What share of In replaced by Al brings In2TeSe (single layer) to the wanted lattice parameter a

We look for the share of In replaced by Al that brings the lattice parameter a of In2TeSe (single layer) to 4.0993 Å, allowing a deviation of 0.0100 Å. Each run uses PET-MAD-S 1.6 in UPET. The available settings are 0, 33.3, 66.7, 83.3 and 100 %, and no other values can be run.

A first run is made at 100 %, and it gives 3.9491 Å. Next comes 83.3 %, which gives 3.9849 Å. It is chosen because the first run, made at the extreme setting, gave a value that was too low, so only settings on the opposite side are left to try. A straight line through the last two runs reaches the target at about 30 %. The nearest available setting is 33.3 %, which gives 4.1039 Å. No more runs are needed, since this result is within the tolerance of the target.